Calculations with PBE in CP2K 2026.2 were used to find the share of Ga replaced by In at which AlGa2Sb2As (Cm) has a formation energy of -0.164 eV/atom, within 0.002 eV/atom. Calculations are available only at 0, 25, 50, 75 and 100 %.

The starting point was 75 %, which gave -0.173 eV/atom. Since one run alone gives no direction and the value was too low, a second run followed at 100 %. It yielded -0.163 eV/atom. This meets the tolerance. In total, the search required two runs. An interpolation between the runs places the exact value of -0.164 eV/atom at about 97.5 %.